### Adjusting the share of Te replaced by P until AuTe2I (Pmma) has the required mean nearest-neighbour distance

I looked for the share of Te replaced by P at which the mean nearest-neighbour distance of AuTe2I (Pmma) hits 2.9171 Å (tolerance 0.0200 Å), using PBE in VASP. Runs are only available at 0, 25, 50, 75 and 100 %.

First run at 100 %, result 2.4835 Å. The value from the first run, at the edge of the available settings, is too low. That leaves one direction only, and 50 % gives 2.6522 Å. That moved the right way but too little. At 0 % I get 2.9108 Å. That meets the target of 2.9171 Å within the tolerance, so no further runs are needed.

For reference, here are all the runs in the order they were made.

| share replaced (%) | mean nearest-neighbour distance (Å) |
|---|---|
| 100 | 2.4835 |
| 50 | 2.6522 |
| 0 | 2.9108 |